We want the biaxial strain in the (111) plane at which LiCl (rock salt) has a minimum direct gap of 5.92 eV. A deviation of up to 0.02 eV is acceptable. The calculations use PBE in CP2K 2026.2. Runs are available only at 0, +1, +2 and +3 %.

The search starts at +3 %, which gives 5.79 eV. The first run used an extreme setting. Its value is too low. Only settings on one side remain. The next run uses +1 %. It gives 6.06 eV.

The last two runs define a straight line. That line hits the target at roughly +2.0 %. The run at +2 %, the nearest setting, gives 5.92 eV. The target was 5.92 eV. This result lies within the tolerance, so we stop after three runs.